### Which of the crystals that contain barium has the wanted formation energy

The task here is to find, among 13 crystals that contain barium, a crystal whose formation energy is −3.1073 eV/atom within 0.1000 eV/atom. Each candidate is calculated in turn with r2SCAN in the unnamed code. For each candidate, the volume per atom is already known from earlier calculations, and we list it below.

```
candidate            volume per atom (Å³)
BaSrSbCl (P4/mmm)                   37.18
BaNiCu2 (R3m)                       20.51
Ba3Zr2S7 (I4/mmm)                   26.95
Ba10Al10InSb (Pmm2)                 32.63
Ba2GaFe3O8 (P3)                     16.34
Ba2LaTaO6 (Fm-3m)                   16.44
Ba2IrO4 (I4/mmm)                    15.34
Ba3HfPb2O9 (P4/mmm)                 15.34
BaReF6 (R-3m)                       14.91
BaZr2SnO6 (I-42m)                   14.35
Ba3GaO5 (I4/mcm)                    17.19
BaSrO2 (P4/mmm)                     19.38
BaCaZr2O6 (I-42m)                   13.95
```

To guide the choice, we rely on earlier results for crystals that contain barium: in these, a larger volume per atom is mostly found together with a higher formation energy.

The first candidate is Ba3Zr2S7. Its formation energy is −2.2121 eV/atom. We are above the target, so a crystal with a smaller volume per atom comes next. For BaNiCu2, with 20.51 Å³, the value is −0.0088 eV/atom. For BaNiCu2 the value has moved the wrong way, although the volume per atom suggested otherwise. This is a reminder that the volume per atom is only a rough guide, and the search continues. Since the value is too high, we choose BaCaZr2O6, which has a smaller volume per atom of 13.95 Å³. The calculation yields −3.5475 eV/atom. If the value changed linearly with the volume per atom, the target would lie at about 14.77 Å³. Of the candidates still open, BaReF6 (14.91 Å³) is the closest, and it gives −3.1172 eV/atom. The result agrees with the target within the tolerance, so the search ends with this crystal.